The task is to pick from 11 crystals of four elements the one whose Debye temperature is 197.5 K, to within 10.0 K. Each candidate in turn is calculated with PBE, using CP2K.

We already know the volumes per atom from earlier calculations. They are:

```
candidate           volume per atom (Å³)
LiCSN (P6_3mc)                      21.4
Cs2AgAsCl6 (Fm-3m)                  29.7
Ba2TiTaO6 (Fm-3m)                   13.6
Al3In2SbAs4 (Cm)                    27.2
Ni3PtSiGe3 (Pm)                     14.3
Al2GaInN4 (P-4m2)                   12.2
LiRePb2O6 (Fm-3m)                   12.9
Al4SbAs2P (I-42m)                   24.4
YNbGe2O8 (I-4)                      11.0
Al2GaInSb4 (I-42m)                  31.7
CdPb2Te2Se (P-3m1)                  31.4
```

In crystals of four elements, a larger volume per atom tends to come with a lower Debye temperature. Earlier results show this, and it steers the next pick.

The first candidate is Ba2TiTaO6. Its Debye temperature comes out as 512.9 K. The value is too high. Next comes CdPb2Te2Se, whose volume per atom is larger, at 31.4 Å³. It gives 166.5 K. A linear estimate from the last two points gives a volume per atom of about 29.8 Å³. Of those left, Cs2AgAsCl6 comes nearest, with 29.7 Å³. It gives 176.1 K. A straight line through the last two results puts the target at a volume per atom of about 25.9 Å³. The closest remaining candidate is Al3In2SbAs4, at 27.2 Å³. It gives 292.6 K. The search ends without a match. By the results so far and the search rule, the wanted crystal should have a volume per atom between 27.2 Å³ and 29.7 Å³. No untried candidate lies in that range. The closest result was Cs2AgAsCl6's, at 176.1 K.